The density of crystals of two elements: a screening

Calculations with PBEsol in GPAW, one candidate at a time, should find which of 11 crystals of two elements has a density of 12.5 g/cm³ within 0.3 g/cm³.

The known mean atomic mass of all candidates appears in the following table.

| candidate | mean atomic mass (u) |
|---|---|
| PbS (rock salt) | 120 |
| HgO (rock salt) | 108 |
| WMo (Imma) | 140 |
| TiRh (R-3m) | 75 |
| GaHg3 (I4/mmm) | 168 |
| ZnCu3 (Pmmm) | 64 |
| AgPd3 (Cmmm) | 107 |
| Nb7Ni6 (R-3m) | 77 |
| PtRu3 (Pmm2) | 125 |
| Ti6O (P-31m) | 43 |
| ZrTl (P4/nmm) | 148 |

To choose among the candidates, the search uses what earlier results show for crystals of two elements, namely that a higher mean atomic mass mostly comes with a higher density.

We begin with ZrTl and obtain 10.8 g/cm³.

The value falls short, so the search moves to a higher mean atomic mass. GaHg3, at 168 u, returns 12.5 g/cm³.

With this result, the search has found the crystal it needs.